### Finding the biaxial strain in the (001) plane that gives W3MoSi7Ge (Cm) a chosen mean nearest-neighbour distance

This section looks for the biaxial strain in the (001) plane at which W3MoSi7Ge (Cm) has a mean nearest-neighbour distance of 2.5840 Å. A deviation of 0.0030 Å is allowed. The calculations use r2SCAN in VASP. The set of possible settings is -1.2, 0, +1.2 and +2.4 %, and no others can be run.

The search begins at 0 %. Here the result is 2.5919 Å. So far the result is too high. Since stretching a crystal usually moves its atoms apart, the next setting should be -1.2 %. The run with -1.2 % gives 2.5745 Å. The target of 2.5840 Å cannot be met with the available settings. It lies between the results of the neighbours -1.2 % and 0 %. Both results are outside the tolerance. The nearest is 0 %, at 2.5919 Å. The target would be reached at about -0.5 % on a straight line between them.